Among 11 crystals that contain zinc, we looked for one with an energy of the first bright exciton of 4.581 eV, allowing 0.100 eV, and evaluated the candidates one by one with HSE06+BSE in VASP. Before the calculations, the structures were relaxed with a different method, r2SCAN. The table below lists the refractive index at 589 nm with excitons of each candidate, as known from earlier calculations.

\begin{tabular}{lr}
\hline
candidate & refractive index at 589 nm, with excitons \\
\hline
TiZnO3 (R-3) & 2.418 \\
KZnF3 (cubic perovskite) & 1.508 \\
HfZnF6 (R-3) & 1.555 \\
Mg6ZnO7 (I4/mmm) & 1.787 \\
ZrZnF6 (R-3) & 1.571 \\
TiZnF6 (R-3) & 1.697 \\
RbZnF3 (cubic perovskite) & 1.553 \\
ZnTlF3 (cubic perovskite) & 1.979 \\
ScZnGaO4 (R3m) & 2.014 \\
TiZn2SnO6 (R3) & 2.292 \\
MgTiZnSnO6 (R3) & 2.195 \\
\hline
\end{tabular}

Among crystals that contain zinc, a higher refractive index at 589 nm with excitons has mostly gone with a lower energy of the first bright exciton in earlier results, and this guides which candidate to try.

The search began with ZrZnF6, with a result of 6.521 eV. The value is above the target, and the next candidate therefore has a higher refractive index at 589 nm with excitons. For ZnTlF3, with 1.979, the result is 4.580 eV. This is within the tolerance, so the crystal sought has been found after two runs.